## Screening of crystals that contain platinum by band gap

Among 13 crystals that contain platinum, a crystal with a band gap of 0.547 eV, to within 0.040 eV, was sought. Candidates were calculated one after another with GLLB-SC, using GPAW 26.7.0. The crystal structures had been relaxed beforehand with PBE+D3(BJ).

The table below gives the known mean atomic mass of each candidate.

```
candidate   structure  mean atomic mass (u)
PtS2           P6_3mc                    86
PtSnSe2S2        P2/m                    89
HfPt2Se6         C2/m                   116
TiPtS4           P2/m                    62
PtSnSeS3           Pm                    81
Pt2SnS6         P-3m1                    78
Pt2Sn2SeS7       P3m1                    78
PtSnS4           C2/m                    74
HfPt2SnS8        C2/m                    79
PdPtCl4            Pc                    74
ZrPtS4           P2/m                    69
PtSn2Se4S2         Cm                    90
Hf3PtS8          P2/m                    82
```

Earlier results for crystals that contain platinum showed that those with a higher mean atomic mass mostly had a smaller band gap, and this guided the choice of candidates.

1. Pt2SnS6 was calculated first, and its band gap was found to be 0.642 eV.
2. Being too high, the result led to the choice of PtSnSeS3, a crystal with a higher mean atomic mass of 81 u, which yielded 0.842 eV.
3. Against the expected tendency, PtSnSeS3 gave a value further from the target, so the mean atomic mass could not account for everything. As the value exceeded the target, the next candidate was PtSn2Se4S2, whose mean atomic mass was higher at 90 u. The result was 0.530 eV.

This crystal matched the target of 0.547 eV, and the search ended after three runs.